Which of 9 crystals of three elements has a transverse speed of sound of 2.0 km/s, within 0.1 km/s? The transverse speed of sound is calculated with PET-OMAD-S in UPET, one candidate at a time.

Values of the volume per atom from earlier calculations are collected below for all candidates.

```json
[
  {"candidate": "Mg4TeSe3", "structure": "Cm", "volume per atom (Å³)": 27.8},
  {"candidate": "ScInN2", "structure": "P-4m2", "volume per atom (Å³)": 14.8},
  {"candidate": "Al2RhIr", "structure": "P4/mmm", "volume per atom (Å³)": 13.2},
  {"candidate": "GaAlSb2", "structure": "R-3m", "volume per atom (Å³)": 23.2},
  {"candidate": "Zr2MoN3", "structure": "P-3m1", "volume per atom (Å³)": 11.1},
  {"candidate": "ZrSF2", "structure": "P4/mmm", "volume per atom (Å³)": 21.0},
  {"candidate": "LiYTe2", "structure": "R-3m", "volume per atom (Å³)": 27.5},
  {"candidate": "Si2Ge3Pb", "structure": "Cm", "volume per atom (Å³)": 24.2},
  {"candidate": "La2Be3P4", "structure": "P-6m2", "volume per atom (Å³)": 21.7}
]
```

Among crystals of three elements, a larger volume per atom has mostly gone with a lower transverse speed of sound in earlier results. The search uses this as a guide.

La2Be3P4 is the first candidate. Its transverse speed of sound is 2.9 km/s. Since the result is too high, Mg4TeSe3 is chosen for its larger volume per atom (27.8 Å³). It gives 1.9 km/s. This is within the tolerance of the target, so this crystal is the one sought.